Our aim was to find a candidate among 10 sheets that contain chlorine with an electron affinity within 0.100 eV of 1.746 eV. The calculations were done one crystal at a time in GPAW with HSE06@PBE. For the crystal structures we relied on a previous relaxation done with PBE+D3(BJ).

The table below lists the band gap of each candidate, taken from earlier calculations.

```
candidate,form,band gap (eV)
CaCl2,"parallel, Cl over a deeper Cl",7.24
ZrSnN2Cl2,2 layers,2.58
Li2ReCl6,single layer,2.92
YCl3,2 layers,6.41
Re3Se4Cl,single layer,1.82
MgCl2,3 layers,7.18
BeCl2,3 layers,7.24
BiClO,single layer,3.78
AlClO,single layer,7.37
LuYCl6,4 layers,6.32
```

For sheets that contain chlorine, a larger band gap usually goes along with a smaller electron affinity, based on earlier results. This helped us choose the next candidate. We started with Li2ReCl6, which gives 4.595 eV. This is too high, so next we tried a crystal with a larger band gap: MgCl2, whose band gap is 7.18 eV. It gives 1.905 eV. Since this is too high, the next candidate should have a larger band gap. We chose CaCl2 (7.24 eV) and got 1.795 eV. So this is the crystal we were looking for.